**Determination of the biaxial strain in the (001) plane at which TaNbGa6 (P4/mmm) attains a specified mean nearest-neighbour distance**

The aim is a mean nearest-neighbour distance of 2.7609 Å (tolerance 0.0060 Å) for TaNbGa6 (P4/mmm), to be reached by adjusting the biaxial strain in the (001) plane. All runs are carried out with VASP at the r2SCAN level. Calculations are available only at the settings -1.5, 0, +1.5 and +3 %.

The first run, at 0 %, gives 2.6796 Å.

So far the value is too low. It is known that stretching a crystal usually moves its atoms apart, and the search is therefore moved to +3 %, where 2.7600 Å results. Agreement with the target within the tolerance is reached, and the search is closed, two runs having been made.